Selection of a crystal from films that contain cobalt by its density of states near the Fermi level

Sought: a crystal among 11 films that contain cobalt whose density of states near the Fermi level is 0.515 states/eV per atom, within 0.030 states/eV per atom. The density of states near the Fermi level is obtained with PBEsol in GPAW, for one candidate at a time.

Values of the mean nearest-neighbour distance from earlier calculations are given below for all candidates.

```
candidate	crystal structure	film	mean nearest-neighbour distance (Å)
CoNiSi4(11-20)	R-3m	3.8 Å	2.28
Co2Ir(0001)	–	12 Å, Ir at the surface	2.44
CoNiSi(100)	Pnma	9.8 Å	2.28
AlFeCoNi(110)	P4mm	6.1 Å	2.39
CoCu2(11-20)	CdI2 type	3.7 Å	2.38
Ti2Fe3Co5(110)	–	10 Å, Ti at the surface	2.40
CoNiSi3Ge(11-20)	R3m	5.7 Å	2.32
Ta3Co2Mo(110)	Fmm2	4.2 Å	2.47
MnFeCoPt(110)	P4mm	4.0 Å	2.42
TiCoSiGe(100)	Pmn2_1	5.7 Å	2.38
CoPt(110)	P4/mmm	5.6 Å	2.59
```

Earlier results for films that contain cobalt show that those with a larger mean nearest-neighbour distance mostly have a higher density of states near the Fermi level. This was used to guide the choice of candidates.

The calculation for the first candidate, Co2Ir(0001), yields 1.039 states/eV per atom.

A crystal with a smaller mean nearest-neighbour distance is required, as the last value is too high. CoNiSi4(11-20), whose mean nearest-neighbour distance is 2.28 Å, yields 0.498 states/eV per atom.

The target of 0.515 states/eV per atom is matched within the tolerance by this crystal, and the search was closed after two runs.